Finding the strain along [001] under uniaxial stress at which GaAs (zinc blende) reaches a target volume per atom

To locate the strain along [001] under uniaxial stress at which GaAs (zinc blende) attains a volume per atom of 23.04 Å³ within 0.01 Å³, we performed WC calculations in SIESTA 5.4.2 at several settings. Within the present set of calculations, the setting can take only the values -3, -2, -1 and 0 %, and values in between are not accessible.

A first calculation at 0 % gives a value of 23.13 Å³. As the current result is too high and stretching a crystal usually gives it more volume, the search continues on the side this indicates, with -2 %. That run gives 22.96 Å³. The linear estimate from the last two runs places the target at roughly -1.1 %, so the next run is made at -1 %, the nearest setting available. It gives 23.04 Å³. The target of 23.04 Å³ is thus met within the tolerance, which concludes the search.